Among 9 films that contain oxygen, we search for one whose electron affinity equals 2.785 eV to within 0.100 eV. Each candidate is calculated in turn with optB88-vdW in SIESTA. The structures used here had previously been relaxed with r2SCAN.

Earlier calculations provide the band gap for all of the candidates, summarised in the table that follows.

```
candidate,crystal structure,film,band gap (eV)
LaZnSbO(100),P4/nmm,8.4 Å,0.605
Al4CO4(010),Cmc2_1,8.6 Å,0.478
NbNiO4(001),P2/c,7.5 Å,0.188
TaInO4(001),P2/c,5.2 Å,2.665
MgZnO2(010),Pmc2_1,5.6 Å,2.241
Sr2TiSnO6(100),P4/mbm,5.7 Å,2.697
MgHf2O5(001),Cmcm,5.2 Å,3.424
YClO(100),P4/nmm,3.9 Å,5.176
Ba2MgSO6(110),Fm-3m,5.5 Å,1.477
```

Among films that contain oxygen, a larger band gap has mostly gone together with a smaller electron affinity in earlier results, and the search makes use of this. For Al4CO4(010), the first candidate, the calculated electron affinity is 5.209 eV. Since the value is too high, we move to a crystal with a larger band gap, namely Sr2TiSnO6(100) at 2.697 eV. Its result is 2.725 eV. Since this result falls within the tolerance, this is the crystal that was sought, found after two runs.